Sought: a crystal among 9 crystals of four elements whose band gap is 4.41 eV, within 0.20 eV. The band gap is obtained with PBE0@PBE in GPAW, for one candidate at a time. The structures used here were obtained beforehand by relaxation with PBEsol.

The following table gives the known mean atomic mass of each candidate.

```
candidate   structure  mean atomic mass (u)
LaNbPb2O6        Pmm2                 74.22
SiGeSnN4           Cm                 39.35
MgMoH2O5          P-1                 22.47
Al2Ga5InN8      I-4m2                 39.34
GaTlTeSe     P4_2/mcm                120.17
TaNbB2O8         Pmma                 35.29
ZnAl4CdO8       F-43m                 29.55
BaZr2PbO6        I4mm                 62.30
BaSn2PbS4        C2/m                 88.77
```

For crystals of four elements, earlier results indicate that the band gap mostly falls as the mean atomic mass rises. Candidates were therefore chosen on this basis.

For the first candidate, MgMoH2O5, a value of 6.64 eV is found. The last value lies above the target. Moving to a higher mean atomic mass, BaZr2PbO6 (62.30 u) is calculated, and 5.74 eV is obtained. Since the value is too high, a candidate with a higher mean atomic mass is chosen. BaSn2PbS4 (88.77 u) gives 1.81 eV. A straight line through the last two results puts the target at a mean atomic mass of about 71.26 u. Of the remaining candidates, LaNbPb2O6 comes closest (74.22 u), and it gives 3.61 eV. Outcome of the search: no match found. The interval from 62.30 u to 74.22 u in mean atomic mass was pointed to by the data and by the selection rule, and no untried candidate is located there. The closest value, 3.61 eV, belongs to LaNbPb2O6.